Searching antimony-doped crystals for a chosen maximum gap near the Fermi level

Among 16 antimony-doped crystals, we look for one whose maximum gap near the Fermi level is 0.648 eV, give or take 0.090 eV, using PBEsol in VASP to calculate one candidate after another. The following table lists the distance to the site's neighbours of the candidates, known from earlier calculations.

```
candidate   crystal structure                             defect  mean distance to neighbours (Å)
ZrSiO4               I4_1/amd         Sb-doped, cell of 48 atoms                             2.24
Cs2MnCl4               I4/mmm         Sb-doped, cell of 28 atoms                             2.74
Pb6Te5Se                P-3m1         Sb-doped, cell of 36 atoms                             3.02
CaLi2GeSO3                 Cm         Sb-doped, cell of 32 atoms                             1.97
ZrHf2S6                     –  Sb-doped, sheet, cell of 27 atoms                             2.95
GeSn3O8                  Pmmm         Sb-doped, cell of 24 atoms                             2.04
ZnSiAs2                 I-42d         Sb-doped, cell of 32 atoms                             2.67
Ga4As3P                 P-43m         Sb-doped, cell of 32 atoms                             2.60
SiGe2Sn3N8               C2/m         Sb-doped, cell of 28 atoms                             2.11
KAlSiO4                  P6_3         Sb-doped, cell of 42 atoms                             1.95
SiC                  wurtzite         Sb-doped, cell of 36 atoms                             2.09
SiO2                     Fddd         Sb-doped, cell of 36 atoms                             1.97
CaMg2Bi2                P-3m1         Sb-doped, cell of 30 atoms                             3.04
ZrHfGe2O8                 I-4         Sb-doped, cell of 24 atoms                             2.01
Ge2SnTe2Se               P3m1         Sb-doped, cell of 24 atoms                             2.77
Mg2SiO4                spinel         Sb-doped, cell of 28 atoms                             1.99
```

A pattern from earlier results for antimony-doped crystals helps here: those whose distance to the site's neighbours is larger mostly have a maximum gap near the Fermi level that is smaller.

Calculated first, Sb-doped ZnSiAs2 yields a maximum gap near the Fermi level of 0.392 eV. Since the result is too low, the search turns to Sb-doped Ga4As3P, whose distance to the site's neighbours is smaller at 2.60 Å. Its result is 0.591 eV. This crystal meets the target, and the search stops here.